Screening single layers for electron affinity

Calculations with r2SCAN in VASP determine the electron affinity of 11 single layers, one at a time, until one comes to 1.3 eV, within 0.1 eV. Geometries were taken from a prior relaxation with PBE.

Below is the band gap of each candidate, taken from earlier calculations.

| candidate | band gap (eV) |
|---|---|
| Bi2Te3 | 1.25 |
| As2Te3 | 0.69 |
| Cr3CoS4Br4 | 0.55 |
| GaSe | 2.26 |
| GaTe | 1.71 |
| Al4Ga2Se3S3 | 2.42 |
| Sb2Te3 | 0.90 |
| GePbO2 | 2.72 |
| CaCdH4O4 | 3.49 |
| HgSnCl4 | 2.12 |
| BiSb3Te2Se2S2 | 1.15 |

The choice among single layers is guided by earlier results. Within single layers, a larger band gap mostly comes with a smaller electron affinity.

For Bi2Te3, the first candidate, the electron affinity comes out as 4.4 eV. The target lies below this value, so CaCdH4O4, at a larger band gap of 3.49 eV, is calculated next: 1.4 eV. This crystal meets the target of 1.3 eV, so the search stops here.